Selecting among crystals of space group R-3m that contain bromine by elastic constant C12

Calculations with PET-MAD-S 1.6 in UPET determine the elastic constant C12 of 10 crystals of space group R-3m that contain bromine, one at a time, until one comes to 25.31 GPa, within 1.00 GPa.

The table lists the formation energy of each candidate from earlier calculations.

| candidate | formation energy (eV/atom) |
|---|---|
| CuBiBr4 | -0.525 |
| Li4AgBr5 | -1.580 |
| NaInBr4 | -1.184 |
| Ga2SbBr | -0.161 |
| CsRbBr2 | -2.113 |
| Cs3RbI2Br2 | -2.000 |
| Tl2BrCl | -1.137 |
| Ag2BrF | -0.848 |
| Li4BrN | -0.937 |
| SrMgBr4 | -1.983 |

Earlier results for crystals of space group R-3m that contain bromine show that those with a higher formation energy mostly have a higher elastic constant C12. This trend guided the choice of candidates.

First, Tl2BrCl is calculated: 13.05 GPa. The target lies above this value, so CuBiBr4, at a higher formation energy of -0.525 eV/atom, is calculated next: 24.99 GPa. This crystal satisfies the target, and no further candidates are needed.